Task: find the strain along [0001] under uniaxial stress at which the transverse strain of FeNi5 (P-3m1) reaches 0.60 %, within 0.06 %. Calculations use PBE in VASP 6.6.1. Only -2.4, -1.2, +1.2 and +2.4 % are available as settings for the runs.

A first run at +2.4 % gives a value of -0.49 %. Status: the value is too low. It is known that a crystal that is stretched in one direction usually shrinks across it. Setting -1.2 % lies on the side this indicates, and its result is 0.29 %. A straight line through the last two runs reaches the target at about -2.6 %. The nearest available setting, -2.4 %, gives 0.61 %. The search ends here, since the result is close enough to the target. Total: three runs.